For ZnSiO3 (R32), we look for the biaxial strain in the (0001) plane at which the mean nearest-neighbour distance equals 1.851 Å within 0.001 Å. Each run uses SevenNet-l3i5 in SevenNet. The calculations cover only the settings -1.5, -1, -0.5 and 0 %.

At 0 %, the starting point, the calculation yields 1.859 Å. The value so far is too high. Since stretching a crystal usually moves its atoms apart, the next run moves to -0.5 %, which gives 1.855 Å. From a linear estimate through the last two points, the target lies at about -1.00 %. At -1 %, the closest available setting, the calculation gives 1.852 Å. Here the result reaches the target of 1.851 Å within the tolerance, and the search ends.